For Si3Ge4Sn (Cm), the density should be 4.40 g/cm³, within 0.01 g/cm³. Which biaxial strain in the (001) plane gives this? r2SCAN calculations in VASP 6.6.1 are used to find out. The available settings are -0.8, 0, +0.8 and +1.6 %, and no others.

The calculation at +1.6 % comes first. It gives 4.34 g/cm³.

The result is too low. Recall that stretching a crystal usually lowers its density. We therefore try +0.8 % and get 4.39 g/cm³.

That is close enough. The search took two runs.